### Searching crystals of three elements for a wanted mean nearest-neighbour distance

Among 10 crystals of three elements, we look for one that reaches a mean nearest-neighbour distance of 2.337 Å, within 0.030 Å, calculating each candidate with PBE in VASP 6.6.1.

The table below lists the mean atomic mass of each candidate, which is already known:

| candidate | structure | mean atomic mass (u) |
|---|---|---|
| NaAuHg | P-6m2 | 140.2 |
| Ta2VB6 | R-3m | 53.1 |
| Zn3CuO4 | Cm | 40.5 |
| Mg2Zr3O8 | P6_3mc | 34.6 |
| Sc3HfN4 | Pm-3m | 46.2 |
| HfSn2O6 | P-3m1 | 56.9 |
| Ag3SI | R3 | 96.5 |
| Nb2MoN3 | P-62m | 54.0 |
| Cu6PtAs | Fm-3m | 81.4 |
| ScAlAu | half-Heusler | 89.6 |

Among crystals of three elements, a higher mean atomic mass mostly goes with a larger mean nearest-neighbour distance, as earlier results show. The search uses this to choose its candidates. We begin with Mg2Zr3O8 and obtain 2.075 Å. This is too low, so the next candidate has a higher mean atomic mass: HfSn2O6, with 56.9 u. It gives 2.196 Å. A linear estimate from the last two results points to a mean atomic mass near 82.9 u. The closest remaining candidate is Cu6PtAs (81.4 u), which yields 2.649 Å. The search ends here without a match. The results so far, together with the rule that guides the search, place the wanted crystal at a mean atomic mass between 56.9 u and 81.4 u, but none of the untried candidates falls in that range. The closest result is that of HfSn2O6, at 2.196 Å.